Among 10 crystals that contain caesium, the aim is a volume per atom of 35.3 Å³ within 1.0 Å³. Candidates are calculated one after another with MACE-MPA-0 in MACE 0.3.16.

The following table lists the known mean atomic mass of every candidate.

| candidate | structure | mean atomic mass (u) |
|---|---|---|
| CsNaNb2O6 | P4/mmm | 44 |
| CsAlSO | Pmm2 | 52 |
| CsH | rock salt | 67 |
| CsRbLi4I6 | C2/m | 84 |
| CsBaI3 | Pnma | 130 |
| CsRbH2 | R-3m | 55 |
| Cs4HfSnI12 | R-3m | 131 |
| CsAgH4SO5 | Cm | 30 |
| CsAsH2O4 | P2_1/m | 34 |
| CsAsH2O4 | P2_1 | 34 |

Guiding the choice is a trend seen in earlier results for crystals that contain caesium: a higher mean atomic mass mostly goes with a larger volume per atom.

Starting with CsAlSO, the calculation gives 22.9 Å³. For CsRbLi4I6, chosen for its higher mean atomic mass of 84 u after a result that was too low, the calculation gives 37.6 Å³. According to a straight line through the last two results, the target corresponds to a mean atomic mass near 79 u. CsH, whose mean atomic mass of 67 u is closest among those left, yields 32.0 Å³. In total, three runs were made. The results of those runs and the rule used to choose candidates suggest that the wanted crystal should have a mean atomic mass from 67 u to 84 u. No candidate left untried lies in that range. The closest result was 37.6 Å³, for CsRbLi4I6.